## Biaxial strain in the (001) plane required for a given in-plane stress of Al2Ru (Fddd)

The task is to determine the biaxial strain in the (001) plane at which the in-plane stress of Al2Ru (Fddd) reaches 3.3 GPa, within 0.8 GPa. This is addressed by calculations with HSE06 in the unnamed plane-wave code. Only the following settings can be evaluated: -2, -1, +1 and +2 %.

A first calculation at -1 % yields -4.1 GPa. With the result too low, the next setting is chosen on the side indicated by physics: more stretching needs more tensile stress. The run at +1 % returns 3.6 GPa. The result is close enough to the target, and the search stops after two runs.